Let me now determine at which thickness of a film with (10-10) faces the electron affinity of CdSe (wurtzite) equals 4.65 eV to within 0.05 eV. I calculate it with WC, running GPAW 26.7.0. The crystal structures had been relaxed beforehand with a different method, PBE. For this question I work with the settings 3.8, 7.6, 11.4 and 15.2 Å only, because those are the ones at which a run can be done.

At 3.8 Å I obtain 3.77 eV. My first run used a setting at one end of the range, and the value came out too low. That leaves settings on one side only, so I try 7.6 Å next, which gives 4.44 eV. Right direction, too small a step. Moving on to 11.4 Å, I find 4.65 eV. That is within the tolerance, so I stop here.